This page tracks a search for the share of Te replaced by Se that brings the band gap of Te (P3_121) to 0.67 eV within 0.04 eV, with each run done in GPAW at the PBE level. Only the settings 0, 33.3, 66.7, 83.3 and 100 % are available for runs, so the search is limited to these.

The search begins at 33.3 %, where the value is 0.34 eV.

Since the value is too low and one point alone gives no direction, we try 66.7 % next, which yields 0.53 eV.

The value changed the right way but fell short, so we push on to 100 %, which yields 0.95 eV.

A linear estimate based on the last two runs suggests about 78 %, so the next run is at 83.3 %, which comes out at 0.68 eV.

That is close enough to the target of 0.67 eV, and no further runs are needed.